### FeNi (P4/mmm): finding the pressure that gives a chosen mean nearest-neighbour distance

For FeNi (P4/mmm), the aim is a mean nearest-neighbour distance of 2.4889 Å within 0.0020 Å. The pressure is varied, and each setting is calculated with PBE in GPAW. The calculations are restricted to the following settings: 0, 3, 6 and 9 GPa.

We begin at 0 GPa, which yields 2.5180 Å. With the value too high, the choice of the next setting follows from the fact that pressure usually brings the atoms closer together. Accordingly, 6 GPa is tried next, and it yields 2.4893 Å. The result is close enough to the target of 2.4889 Å, and the search stops after two runs.